### Finding the biaxial strain in the (11-20) plane that gives HfCo6Si2Ge4 (P-6m2) a chosen strain normal to the plane

The strain normal to the plane of HfCo6Si2Ge4 (P-6m2) should come to -0.564 %, within 0.100 %. The question is which biaxial strain in the (11-20) plane achieves this. Runs with r2SCAN in VASP 6.6.1 are used to find out. The search is limited to -2, -1, +1 and +2 %. Runs cannot be made at any other setting.

The opening run uses -1 %. It yields 0.659 %. So far the result is too high. Since a crystal that is stretched in a plane usually gets thinner across it, the search moves to +2 %. That run gives -1.219 %. The last two runs define a straight line. It meets the target near +1.0 %. The run is made at +1 %, the nearest setting, and gives -0.625 %. This is within the tolerance. The search ends.